Tuning the mean nearest-neighbour distance of CdCl2 (R-3m) by strain along [11-20] under uniaxial stress

Which strain along [11-20] under uniaxial stress gives CdCl2 (R-3m) a mean nearest-neighbour distance of 2.627 Å, within 0.001 Å? Runs with PET-MAD-S 1.6+D3(BJ) in UPET settle it. Calculations can be done at 0, +0.8, +1.6 and +2.4 % and at no other setting.

First run: 0 %, result 2.639 Å. Starting at the extreme setting left a value that is too high. Every remaining setting lies on one side. The next run uses +1.6 % and gives 2.627 Å. The result lies within the tolerance, so no further run is needed.